Sought here is a crystal among 9 films with (10-10) faces with a surface energy of 1.95 J/m², within 0.07 J/m². Values come from PBE in Quantum ESPRESSO, one candidate at a time. Known values of the mean nearest-neighbour distance, from earlier calculations, for each candidate:

| candidate | crystal structure | film | mean nearest-neighbour distance (Å) |
|---|---|---|---|
| CuPt(10-10) | R-3m | 5.5 Å | 2.591 |
| Zr2CO(10-10) | R-3m | 4.7 Å | 2.142 |
| Ti3CN2(10-10) | P-3m1 | 5.2 Å | 1.935 |
| CaAgP(10-10) | P-62m | 12.2 Å | 2.714 |
| Hf2CO(10-10) | R-3m | 3.8 Å | 2.161 |
| Ca2PbF6(10-10) | P-3m1 | 3.5 Å | 2.252 |
| ZrHf2CN2(10-10) | P-3m1 | 5.6 Å | 2.075 |
| MoGe(10-10) | P6/mmm | 6.2 Å | 2.585 |
| ZrAlN2(10-10) | P-3m1 | 10.4 Å | 2.061 |

Earlier results for films with (10-10) faces show that those with a larger mean nearest-neighbour distance mostly have a lower surface energy. This guides the choice. With Zr2CO(10-10) as the starting point, the result is 2.34 J/m². That is too high, so a crystal with a larger mean nearest-neighbour distance is next: Ca2PbF6(10-10), whose mean nearest-neighbour distance is 2.252 Å. It gives 0.38 J/m². Drawing a straight line through the last two points suggests a mean nearest-neighbour distance of roughly 2.164 Å, so Hf2CO(10-10) (2.161 Å) is next. It gives 2.17 J/m². After three runs, the search ends with no crystal found. The rule behind the search, together with the results obtained, places the wanted mean nearest-neighbour distance between 2.161 Å and 2.252 Å. None of the remaining untried candidates lies there. Closest: Hf2CO(10-10), with 2.17 J/m².